The task is to find the shear strain between [100] and [001] at which AlGaBi2 (P-4m2) has a mean nearest-neighbour distance of 2.7693 Å, within 0.0010 Å, using PBE calculations in the unnamed plane-wave code. Runs are possible at 0, +1.5, +3 and +4.5 %, and at no other settings.

The first run, at 0 %, gives 2.7901 Å. With the first run at a limit of the range and its value too high, the remaining candidates all lie on one side. Trying +3 % next gives 2.7779 Å. A straight line through the last two runs reaches the target at about +5.1 %. The nearest available setting is +4.5 %, which gives 2.7700 Å. This run at +4.5 % gives 2.7700 Å, close enough to 2.7693 Å. The search took three runs.